This search looked for a maximum zone-centre phonon frequency without LO shift of 175 cm⁻¹, within 5 cm⁻¹, among 9 crystals of space group P4/mmm that contain manganese. The maximum zone-centre phonon frequency without LO shift was computed candidate by candidate with PET-OMat-S in UPET 0.3.1.

Values of volume per atom for all candidates were available from earlier calculations and are tabulated below.

| candidate | volume per atom (Å³) |
|---|---|
| MnNi5Pt6 | 13.256 |
| Mn2Cr2C | 10.648 |
| Mn4Ni5Pt | 12.442 |
| MnFeCo2 | 11.712 |
| MnCuTe2 | 22.114 |
| Mn9Ni2Pt | 11.854 |
| Nb2MnFe | 14.501 |
| Hf3Mn | 18.958 |
| MnCrTl2Cl6 | 25.392 |

Earlier results for crystals of space group P4/mmm that contain manganese showed that those with a larger volume per atom mostly had a lower maximum zone-centre phonon frequency without LO shift. This trend guided the choice of candidates.

First, Mn9Ni2Pt was calculated. Its maximum zone-centre phonon frequency without LO shift came out as 253 cm⁻¹.

Too high. A larger volume per atom was sought, and Nb2MnFe, at 14.501 Å³, gave 261 cm⁻¹.

With Nb2MnFe the result moved away from the target, contrary to the rule of thumb. More than the volume per atom was involved, so the search went on. Since the value exceeded the target, MnCuTe2 was chosen for its larger volume per atom of 22.114 Å³. Its result was 159 cm⁻¹.

The result lay below the target. The next candidate, Hf3Mn, had a smaller volume per atom (18.958 Å³) and gave 173 cm⁻¹.

With this result inside the tolerance, the crystal was identified and no further candidates were examined. The search used four runs.